We want the biaxial strain in the (001) plane at which GaP (zinc blende) has a minimum direct gap of 1.89 eV, within 0.01 eV. To find it, runs are made with LDA in SIESTA 5.4.2. Calculations can be run only at the following settings: -1, -0.5, 0, +0.5 and +1 %.

The first run, at 0 %, gives 1.98 eV.
That is too high, and one run does not show which way to go, so a second run is made at +1 %. It gives 1.81 eV.
A straight line through the last two runs reaches the target at about +0.53 %. The nearest available setting is +0.5 %, which gives 1.89 eV.
The result falls within the tolerance, so no further runs are needed. In all, three runs were made.